Worked solution: a target transverse speed of sound among crystals that contain tin

I search 9 crystals that contain tin for a transverse speed of sound of 1.629 km/s, allowing 0.100 km/s. One candidate at a time, I compute the transverse speed of sound with PET-MAD-S 1.6 in UPET 0.3.1. Earlier calculations give the mean nearest-neighbour distance of each candidate, as listed below.

| candidate | mean nearest-neighbour distance (Å) |
|---|---|
| SiGe4SnN8 (I-4) | 1.814 |
| Al2Sn (Immm) | 2.867 |
| TiPdSn (half-Heusler) | 2.674 |
| Ge4Sn7C3 (R3m) | 2.382 |
| Ru2SnSeS2 (Pc) | 2.378 |
| Si4SnC5 (I-4m2) | 1.927 |
| SiSn (wurtzite) | 2.609 |
| Be2SiSnSbAs3 (P1) | 2.344 |
| InCu2Pd2SnBi2 (P3m1) | 2.674 |

Among crystals that contain tin, a larger mean nearest-neighbour distance has mostly gone with a lower transverse speed of sound in earlier results, and this guides my choice.

First I calculate Ge4Sn7C3: 2.379 km/s. The result is above the target. Next I try SiSn, whose mean nearest-neighbour distance is larger (2.609 Å), and obtain 2.587 km/s. The value for SiSn moved the wrong way. The mean nearest-neighbour distance is clearly not the only thing that counts, and I continue. To bring the value down I need a larger mean nearest-neighbour distance, so I calculate TiPdSn (2.674 Å) and find 2.597 km/s. Contrary to the rule of thumb, TiPdSn brings me further from the target. I note that the mean nearest-neighbour distance is not all that counts and carry on. To bring the value down I need a larger mean nearest-neighbour distance, so I calculate Al2Sn (2.867 Å) and find 1.565 km/s. That matches the target of 1.629 km/s within the tolerance, so I stop here.